At what biaxial strain in the (0001) plane does the in-plane stress of CaCuP (P6_3/mmc) come to -0.866 GPa, within 0.200 GPa? This is settled by calculations with SevenNet using SevenNet-0. In practice this question can only be addressed at -1, -0.5, +0.5 and +1 %, since these are the only settings at which runs are possible.

The search begins at +0.5 %, where the result is 0.896 GPa. The result so far was too high, and since more stretching needs more tensile stress, the next run used -0.5 %, which gave -0.941 GPa. As this result falls within the tolerance around the target of -0.866 GPa, the search stopped at this point.